Calculations with PBE+D3 in SIESTA 5.4.2 are used to find the share of As replaced by P that brings the band gap of GaAs (zinc blende) to 1.63 eV within 0.07 eV. Only the following settings can be evaluated: 0, 25, 50, 75 and 100 %.

The first run, at 0 %, gives 0.31 eV. With the first run at the limit of the range giving too low a value, the remaining settings all lie on one side of it. Of these, 25 % is taken next. The result is 0.64 eV.

Using a linear estimate from the last two runs, the target lies at about 100 %. The nearest available setting, 100 %, gives 1.66 eV. This meets the tolerance, and the search is complete after three runs.